Which share of Cd replaced by Zn gives CdTe (zinc blende) a band gap of 1.13 eV? The tolerance is 0.03 eV. Runs with PBE in GPAW 26.7.0 with local orbitals settle this. The structures used here come from an earlier relaxation with PBEsol. Runs are available only at the following settings: 0, 25, 50, 75 and 100 %.

Run one is at 25 %. It gives 0.89 eV. The target is higher. With one run only, the way to go is unclear. The next run is at 75 %. It gives 1.15 eV. This value counts as a match for the target of 1.13 eV. The search ends here. The exact target of 1.13 eV corresponds to roughly 71.2 %. This follows from interpolation between the runs.